We sought the biaxial strain in the (001) plane at which AlInAsP (Pmm2) had a strain normal to the plane of -1.8 %, within 0.2 %, and answered the question with PBEsol in GPAW. Calculations could be performed at -1.5, -0.75, +0.75 and +1.5 %, and at these settings alone.

A first run was made at +0.75 %. It gave -0.8 %.

The value obtained so far was too high. Since a crystal that is stretched in a plane usually gets thinner across it, the next run used +1.5 %, which gave -1.7 %. The run at +1.5 %, with -1.7 %, met the target. In all, two runs had been made.